Target: a uniaxial stress of 1.830 GPa for ZrMo2 (cubic Laves), within 0.400 GPa. Calculations with EAM in LAMMPS search over strain along [110] under uniaxial stress. Available settings for runs: -1.6, -0.8, +0.8 and +1.6 %, and none in between.

Run one: +1.6 %, with 3.644 GPa. So far the result is too high, and more stretching needs more tensile stress. The search therefore moves to +0.8 %: 1.863 GPa. That is close enough to 1.830 GPa, within tolerance, so no further run is made.